One by one, 13 crystals that contain copper are calculated with PBE in GPAW, with the goal of finding a Fermi velocity of 10.2 ×10⁵ m/s within 0.3 ×10⁵ m/s. As a starting point, the following table gives the mean nearest-neighbour distance of each candidate, taken from earlier calculations.

| candidate | structure | mean nearest-neighbour distance (Å) |
|---|---|---|
| AlInCu2 | P2/m | 2.6432 |
| InCuAg | P3m1 | 2.7535 |
| CoCu | WC type | 2.5033 |
| CuSn | CsCl type | 2.9157 |
| Co2NiCu | Pmm2 | 2.4888 |
| InCuSO | Pmm2 | 2.1745 |
| Cu2IN | P-4m2 | 2.1511 |
| AlCuAg2 | P3m1 | 2.6677 |
| AlCu2Rh | P4/mmm | 2.5610 |
| CoCu | Cmmm | 2.4522 |
| CuBiS2 | P4/mmm | 2.7061 |
| Fe2NiCu | P4/mmm | 2.5230 |
| Cu2SeS | P3m1 | 2.2874 |

Earlier results for crystals that contain copper show that those with a larger mean nearest-neighbour distance mostly have a higher Fermi velocity. This trend guides the choice among the candidates.

1. We begin with Fe2NiCu, for which the calculation gives 3.8 ×10⁵ m/s.
2. As the value is too low, the next candidate should have a larger mean nearest-neighbour distance. For CuSn, with 2.9157 Å, the calculation gives 12.2 ×10⁵ m/s.
3. A straight line through the last two results puts the target at a mean nearest-neighbour distance of about 2.8222 Å. Among the remaining candidates, InCuAg comes nearest, at 2.7535 Å, and it gives 10.9 ×10⁵ m/s.
4. Fitting a straight line to the last two results places the target at a mean nearest-neighbour distance of about 2.6662 Å. Among those left, AlCuAg2 with 2.6677 Å comes closest, and the calculation returns 10.3 ×10⁵ m/s.

The search thus ends with this crystal, which matches the target of 10.2 ×10⁵ m/s within the tolerance. In total it took four runs.